Our question is this: which share of In replaced by Al brings the volume per atom of MgIn2S4 (spinel) to 22.0 Å³, to within 0.2 Å³? To find out, we run calculations with RPBE in SIESTA 5.4.2. One practical point before we go on: calculations can be done only at 0, 25, 50, 75 and 100 %.

Our first run is at 25 %. It gives 23.0 Å³.

We are above the target, and one run is not enough to know the direction. So the next run is at 50 %, and it gives 21.9 Å³.

That meets the target: at 50 %, the value is 21.9 Å³. We needed two runs to get here.

An interpolation between the runs puts the exact value of 22.0 Å³ at about 47.7 %.